Screening crystals of space group C2/m that contain oxygen for a target Young's modulus

Using UPET 0.3.1 with PET-OMAD-S, we calculate the Young's modulus of 9 crystals of space group C2/m that contain oxygen, one at a time, until one reaches 64.2 GPa within 5.0 GPa.

Earlier calculations give the volume per atom of each candidate, listed below.

| candidate | volume per atom (Å³) |
|---|---|
| Ga2InCu3O6 | 11.763 |
| Ca2Nb2O7 | 15.844 |
| La4SeSO4 | 19.953 |
| Sr2Nb2O7 | 17.570 |
| ScGa2Cu3O6 | 11.451 |
| AlGaO3 | 10.089 |
| Ga2O3 | 10.573 |
| Ba2Nb2O7 | 20.108 |
| Y2Si2O7 | 12.955 |

Since earlier results for crystals of space group C2/m that contain oxygen mostly pair a larger volume per atom with a lower Young's modulus, we choose candidates accordingly. The first candidate is Ba2Nb2O7, with a Young's modulus of 43.9 GPa. Since the value falls short, we try Sr2Nb2O7, whose volume per atom is smaller at 17.570 Å³. It gives 64.5 GPa. This crystal fits the search, and no further candidates need to be checked.